Calculations with MACE-MPA-0, performed in MACE, are used to determine the strain along [001] under uniaxial stress at which Ni3Cu3Sn2 (Pm) attains a mean nearest-neighbour distance of 2.5435 Å, to within 0.0030 Å. The set of settings at which calculations were possible is limited to -3, -2, -1 and 0 %.

Calculated at −3 %, the value is 2.5391 Å.

Given that the present result is too low, and given that stretching a crystal usually moves its atoms apart, the appropriate next setting is −2 %. It gives 2.5516 Å.

No available setting meets the target. The target of 2.5435 Å lies between the results for the neighbouring settings −3 % and −2 %, yet neither result falls within the tolerance. The closer of the two is −3 %, with 2.5391 Å. Linear interpolation between them reaches the target at approximately −2.6 %.